Value of biaxial strain in its plane giving a required film height for GeSeS (single layer)

For GeSeS (single layer), the biaxial strain in its plane is varied until the film height is 2.80 Å within 0.01 Å. All runs use SevenNet-l3i5 in SevenNet 0.13.0. Runs are possible only at the following settings: 0, +1, +2 and +4 %.

The first run, at 0 %, gives 2.89 Å.

The result of the first run, made at an end of the range, is too high. Only settings on one side are left, and +1 % comes next, giving 2.86 Å.

The last step went the right way but not far enough. At +2 % the result is 2.84 Å.

The last two runs, joined by a straight line, put the target at about +4.0 %. The run at +4 %, nearest available, gives 2.78 Å.

No setting meets the tolerance. The target of 2.80 Å lies between the results for the neighbouring settings +2 % and +4 %, but neither is close enough. The closer is +4 %, with 2.78 Å. A straight line between the two reaches the target at about +3.3 %.

Each run described above appears in the following table, in chronological order.

```
strain (%)  height (Å)
0                 2.89
1                 2.86
2                 2.84
4                 2.78
```